Goal: a band gap of 2.15 eV (within 0.03 eV) for Zn4SeS3 (Cm), to be reached by adjusting the thickness of a film with (010) faces. All runs used PBE in Quantum ESPRESSO 7.5. The runs were limited to 3.9, 5.9, 7.8 and 9.8 Å. No other settings were possible.

Run 1 was made at 7.8 Å and gave 2.26 eV. Since the value was too high and one run gave no direction, the next run was placed at 5.9 Å. Result: 2.28 eV. Since the last step had gone the wrong way, a run on the other side, at 9.8 Å, was made next. It gave 2.16 eV. The result lay within the tolerance, so the search stopped there.